### Locating the share of Se replaced by S at which ZrSe2 (CdI2 type) reaches a target lattice parameter a

We want to find the share of Se replaced by S at which ZrSe2 (CdI2 type) has a lattice parameter a of 3.6559 Å, give or take 0.0060 Å. The runs use rev-vdW-DF2 in VASP 6.6.1. We can run the calculation at 0, 25, 50, 75 and 100 %, and at no other setting.

The first run, at 25 %, gives 3.7370 Å. Too high so far. We need a second point to see the trend, and a run at 75 % gives 3.6802 Å.

From the last two runs, a linear estimate gives about 96 %. At 100 %, the nearest available setting, the result is 3.6544 Å. This meets the target of 3.6559 Å within the tolerance, so no further runs are needed.